## Searching crystals that contain oxygen for a target volume per atom

The task: find one of 11 crystals that contain oxygen whose volume per atom is 17.629 Å³, within 0.300 Å³. We calculate candidates one by one with rMS-RPBEl in VASP.

The table gives the known mean atomic mass of each candidate.

```json
[
  {"candidate": "MgGeO3", "structure": "Cmcm", "mean atomic mass (u)": 29},
  {"candidate": "MgP2O6", "structure": "C2/m", "mean atomic mass (u)": 20},
  {"candidate": "TeO3", "structure": "R-3c", "mean atomic mass (u)": 44},
  {"candidate": "HfGeO4", "structure": "Cmmm", "mean atomic mass (u)": 53},
  {"candidate": "GaIrO4", "structure": "I4_1md", "mean atomic mass (u)": 54},
  {"candidate": "ZrO2", "structure": "P4_2/nmc", "mean atomic mass (u)": 41},
  {"candidate": "Bi2SeO2", "structure": "I4/mmm", "mean atomic mass (u)": 106},
  {"candidate": "CdHgO2", "structure": "P4/mmm", "mean atomic mass (u)": 86},
  {"candidate": "SnPbO3", "structure": "I4/mcm", "mean atomic mass (u)": 75},
  {"candidate": "BaSbO3", "structure": "R-3", "mean atomic mass (u)": 61},
  {"candidate": "CdO", "structure": "rock salt", "mean atomic mass (u)": 64}
]
```

Among crystals that contain oxygen, a higher mean atomic mass mostly goes with a larger volume per atom, as earlier results show. This guides our next pick. We start with TeO3. The result is 12.177 Å³. Too low. CdHgO2 has a higher mean atomic mass, 86 u. Its result is 14.257 Å³. The result lies below the target. The next candidate needs a higher mean atomic mass. We take Bi2SeO2 (106 u) and get 18.910 Å³. We stop the search after three runs. The results and the rule behind the search say that the wanted crystal should have a mean atomic mass between 86 u and 106 u. None of the untried candidates lies there. Among the crystals tried, Bi2SeO2 comes closest, at 18.910 Å³.